Which of 17 crystals that contain niobium has a mean nearest-neighbour distance of 2.62 Å, within 0.04 Å? The mean nearest-neighbour distance is calculated with PW91 in SIESTA, one candidate at a time. Known mean atomic mass of the candidates:

| candidate | mean atomic mass (u) |
|---|---|
| Y2TaNbO8 (C2) | 48.30 |
| NbC (rock salt) | 52.46 |
| HfNbCN (P3m1) | 74.35 |
| LiScNb2O6 (P4/mmm) | 33.37 |
| ZrNbF6 (Fm-3m) | 37.26 |
| LiNbO3 (R3m) | 29.57 |
| Ta2NbWSe8 (P2/m) | 105.87 |
| Nb3O7F (Cmmm) | 37.25 |
| NbW (CsCl type) | 138.37 |
| HfNbN (P3m1) | 95.13 |
| Y4NbBi2SbO14 (C2/m) | 55.10 |
| LiNbO3 (Amm2) | 29.57 |
| TaNbV2O10 (Amm2) | 38.27 |
| TiNb2N3 (P2/m) | 45.95 |
| Nb3Sn (Cu3Au type) | 99.36 |
| RbNbO3 (Amm2) | 45.27 |
| Nb3AlPtW3 (R3) | 131.54 |

In earlier results for crystals that contain niobium, the mean nearest-neighbour distance is mostly larger where the mean atomic mass is higher. Candidates are chosen accordingly.

NbW comes first and gives 2.81 Å. Too high, hence a lower mean atomic mass. Nb3AlPtW3, at 131.54 u, gives 2.61 Å. Nb3AlPtW3 meets the target of 2.62 Å with 2.61 Å, after two runs.